I am looking for the biaxial strain in the (0001) plane at which the volume per atom of SiGe3 (P3m1) comes to 20.9 Å³ (within 0.1 Å³), using PBEsol in Quantum ESPRESSO 7.5. My runs are restricted to -4.5, -3, -1.5 and 0 %.

My first calculation was at −4.5 %. The result is 20.4 Å³.

The value so far was too low. Since stretching a crystal usually gives it more volume, I moved to −3 %, on the side this points to, and obtained 20.9 Å³.

This result lies within the tolerance, and I ended the search at this point.